The question was which of 8 crystals that contain tungsten reaches a formation energy of −0.144 eV/atom within 0.020 eV/atom, and we answered it by calculating one candidate at a time with PET-OMat-S in UPET. The table below lists the mean nearest-neighbour distance of each candidate, as known from earlier calculations.

```
candidate          mean nearest-neighbour distance (Å)
W3MoSi4Ge4 (I4mm)                                2.647
WSiGe (P4/nmm)                                   2.616
HfTi3WC5 (R3m)                                   2.190
WMo2C3 (P-6m2)                                   2.201
Hf3Al2W3C4 (P3m1)                                2.289
W2SiN (P4/mmm)                                   2.352
V2Co9W (R3m)                                     2.462
W3Mo (R-3m)                                      2.754
```

For crystals that contain tungsten, earlier results show a higher formation energy mostly where the mean nearest-neighbour distance is larger, so this trend guides the search. We started with WMo2C3, which gives −0.204 eV/atom. The result is under the target, so the next choice was Hf3Al2W3C4, with its larger mean nearest-neighbour distance of 2.289 Å. It gives −0.489 eV/atom. The outcome for Hf3Al2W3C4 runs against the rule of thumb, showing that the mean nearest-neighbour distance does not account for everything. The search continued. Since the result is too low, we chose V2Co9W, whose mean nearest-neighbour distance is larger at 2.462 Å, and obtained −0.145 eV/atom. This is within the tolerance, so the crystal sought has been found after three runs.